For TiMoN2 (P6_3/mmc), which biaxial strain in the (0001) plane brings the density to 7.33 g/cm³, within 0.02 g/cm³? We calculate it with LDA, using Quantum ESPRESSO. The settings we can actually compute are -2, -1, 0, +1 and +2 %, and no others.

The first run, at 0 %, gives 7.55 g/cm³. So far the result is too high. The physics helps here: stretching a crystal usually lowers its density. Following that, we run +1 % and obtain 7.44 g/cm³.

Fit a straight line to the last two results and the target lands at roughly +2.0 %. At +2 %, the nearest setting, we get 7.33 g/cm³. That is within the tolerance, so the search stops here.